Find which of 11 crystals of two elements has a density within 0.50 g/cm³ of 5.22 g/cm³. Each candidate is calculated in turn, using PBEsol+SOC in the unnamed plane-wave code. For every candidate the mean atomic mass is known in advance:

```
candidate	mean atomic mass (u)
RuOs (WC type)	146
SrO (rock salt)	52
CuI (zinc blende)	95
CdSe (zinc blende)	96
HgTe (zinc blende)	164
Bi2Se3 (R-3m)	131
PbI2 (CdI2 type)	154
MgTe (wurtzite)	76
NiPt (P4/mmm)	127
GaN (zinc blende)	42
SnTe (rock salt)	123
```

In earlier results for crystals of two elements, the mean atomic mass and density mostly rise together, a higher mean atomic mass going with a higher density. This shapes the choice. Starting with HgTe, the calculated density is 7.98 g/cm³. The value is too high. Moving to a lower mean atomic mass, RuOs (146 u) gives 17.73 g/cm³. Against expectation, RuOs moved away from the target. The mean atomic mass is therefore not decisive on its own. The search continues. Since the value exceeds the target, we choose a lower mean atomic mass: SrO (52 u), which gives 5.12 g/cm³. That matches the target within the tolerance, and the search is complete after three runs.